**Looking through crystals that contain cadmium for a crystal with a given maximum zone-centre phonon frequency without LO shift**

Which of 14 crystals that contain cadmium has a maximum zone-centre phonon frequency without LO shift of 285 cm⁻¹, within 10 cm⁻¹? We calculate the maximum zone-centre phonon frequency without LO shift one candidate at a time with r2SCAN in the unnamed plane-wave code.

From earlier calculations we already know the mean nearest-neighbour distance of each candidate:

| candidate | mean nearest-neighbour distance (Å) |
|---|---|
| ZnCd3HgTe5 (Cm) | 2.76 |
| Zn2CdHg2Te5 (Imm2) | 2.75 |
| Cd8Se3S5 (P3m1) | 2.57 |
| CdO (R3m) | 2.19 |
| Cd3Br2Cl2F2 (Fmmm) | 2.38 |
| La2CdSiO6 (R-3) | 1.97 |
| ZnCd3HgSe5 (Cm) | 2.58 |
| Cd2PbTe2Se (Cm) | 2.80 |
| Zn3CdSe2S2 (R3m) | 2.39 |
| Zn2CdTe2S (Cm) | 2.49 |
| Cd3TeSeS (Imm2) | 2.65 |
| CdSe (R3m) | 2.66 |
| Mg3CdTe4 (P-43m) | 2.80 |
| Cd3TeSe2 (P3m1) | 2.68 |

Earlier results give us a hint for crystals that contain cadmium. Those whose mean nearest-neighbour distance is larger mostly have a maximum zone-centre phonon frequency without LO shift that is lower, so we pick candidates with that in mind.

First up is Cd3Br2Cl2F2. Its maximum zone-centre phonon frequency without LO shift is 501 cm⁻¹. That is too high, so the next candidate should have a larger mean nearest-neighbour distance: Cd3TeSe2, with 2.68 Å. It gives 189 cm⁻¹. Linear estimate from the last two results: a mean nearest-neighbour distance of about 2.59 Å. The nearest remaining candidate is ZnCd3HgSe5, with 2.58 Å, and it gives 207 cm⁻¹. That is too low, so the next candidate should have a smaller mean nearest-neighbour distance: Zn2CdTe2S, with 2.49 Å. It gives 292 cm⁻¹. That lies close enough to 285 cm⁻¹, so this is the crystal the search was meant to find.